At which shear strain between [100] and [001] does the mean nearest-neighbour distance of Al3CoNi2 (P4/mmm) reach 2.4158 Å, within 0.0030 Å? This section answers the question with PBEsol calculations in GPAW. Calculations are available at 0, +2.25, +4.5 and +6.75 % and at no other settings.

We start at 0 %. This gives 2.4695 Å. The first run was made at an extreme setting, and the result was above the target. This leaves settings on one side only. We therefore try +4.5 % next and obtain 2.4331 Å. If we draw a straight line through the last two results, it meets the target at roughly +6.6 %. We use the closest setting, +6.75 %, and obtain 2.4150 Å. This is within the tolerance, so the search ends after three runs.